### Determination of the thickness of a film with (110) faces giving a set band gap for GaP (zinc blende)

We seek the thickness of a film with (110) faces that brings the band gap of GaP (zinc blende) to 1.15 eV, within 0.04 eV, using PBEsol calculations in Quantum ESPRESSO. The admissible settings are 3.9, 7.7, 11.6 and 15.4 Å, and no others.

Starting at 15.4 Å: 1.00 eV. Since the first run already sat at an end of the range and came out too low, every remaining candidate lies on one side of it. Next: 11.6 Å. Result: 1.03 eV. Since the last step did not go far enough, the next run is further on, at 7.7 Å. Result: 1.13 eV. This is within the tolerance, and the search ends.